Which of 13 crystals that contain tin has an effective electron mass of 0.337 mₑ, within 0.020 mₑ? The effective electron mass is calculated for one candidate at a time with r2SCAN in VASP 6.6.1. The geometries were not optimised in these runs but taken from relaxations performed with PBE. For each candidate, the band gap has already been calculated. These values are as follows.

```
candidate	band gap (eV)
Zn2GeSnO6 (Ima2)	2.22
CdGe2SnO7 (C2)	2.25
SnSiO4 (Cc)	3.38
SiGeSnO6 (P2)	3.36
SnSiO4 (P-3m1)	2.22
SnSiO4 (I-4)	3.73
K2SnI3Br3 (Fmm2)	0.73
Cs2Sn2Br3Cl3 (Pmmm)	0.79
Ba3Ti2SnO9 (Cmmm)	2.58
Si14GeSn (Amm2)	0.62
Si3SnS8 (C2)	2.65
Hf2GeSnO8 (Immm)	2.46
Sc2GeSnO6 (R3)	2.45
```

Previous calculations on crystals that contain tin show that a larger effective electron mass is mostly found together with a larger band gap. The next candidate is chosen with this in mind. The search starts with Ba3Ti2SnO9, and the result is 2.325 mₑ. Being too high, the last result points to a smaller band gap. Si14GeSn, with 0.62 eV, is calculated next and gives 0.281 mₑ. The straight line through the two most recent results reaches the target near a band gap of 0.67 eV. K2SnI3Br3, with 0.73 eV, is the closest candidate left. Its result is 0.299 mₑ. The result is too low, so a crystal with a larger band gap is taken next: Cs2Sn2Br3Cl3, with a band gap of 0.79 eV. It gives 0.146 mₑ. Cs2Sn2Br3Cl3 does not follow the expected trend: its result lies further from the target. This shows that band gap is not all that counts. The search continues. Being too low, the last result points to a larger band gap. Zn2GeSnO6, with 2.22 eV, is calculated next and gives 0.322 mₑ. With this result inside the tolerance, the crystal is identified and the search stops.